In this example, the question is at which pressure the lattice parameter c of Sr2HfSnO6 (P4/mmm) reaches 8.0985 Å, within 0.0040 Å. To answer it, we run calculations with PBEsol in GPAW. In this tutorial, the only settings we can run are 0, 2, 4 and 6 GPa.

The first calculation, at 0 GPa, gives 8.1298 Å. So far the value is too high. Since pressure usually shortens the lattice parameters, the next setting should lie on the side this points to, so we try 2 GPa. It gives 8.0989 Å. That is within the tolerance of the target, so the search is finished.